Here's the question. At what share of Ru replaced by V does the lattice parameter b of IrRu3O8 (P2/m) reach 3.03 Å, within 0.01 Å? We answer it with LDA calculations in the unnamed code. Runs are possible at 0, 33.3, 66.7 and 100 %. That's the full list.

At 0 %, the result is 3.09 Å. That's our starting point.
Too high at the extreme setting. So we can drop that end and look only the other way. 33.3 % is next. The result is 3.03 Å.
That is close enough to 3.03 Å. The search is done after two runs.